# Finding the biaxial strain in the (010) plane at which MgPbO2 (Amm2) reaches the wanted mean nearest-neighbour distance

At which biaxial strain in the (010) plane does the mean nearest-neighbour distance of MgPbO2 (Amm2) come to 2.1442 Å, within 0.0007 Å? We answer this with PBEsol calculations in VASP 6.6.1. Calculations can be run at -1.5, -1, -0.5 and 0 % and at no other settings.

At 0 %, the first run gives 2.1492 Å. It is known that stretching a crystal usually moves its atoms apart. With the value too high, the next setting is -1 %, and it gives 2.1398 Å. A straight line through the last two runs reaches the target at about -0.53 %. The nearest available setting, -0.5 %, gives 2.1446 Å. This is within tolerance of the target, so the search ends.